Setting the biaxial strain in the (0001) plane to match a wanted density for SbI3 (R-3)

At what biaxial strain in the (0001) plane does SbI3 (R-3) reach a density of 5.076 g/cm³, to within 0.009 g/cm³? To find out, we run PBE+D3 calculations in SIESTA at several settings. The set of settings that can be run is fixed to 0, +1, +2 and +3 %.

We start at +3 % and get 5.024 g/cm³. The current result is too low. It is known that stretching a crystal usually lowers its density, so the search continues with +1 %. This gives 5.139 g/cm³. Drawing a straight line through the last two points puts the target near +2.1 %. We run at +2 %, the closest setting we can use, and get 5.080 g/cm³. This is within the tolerance of the target, so the search stops here.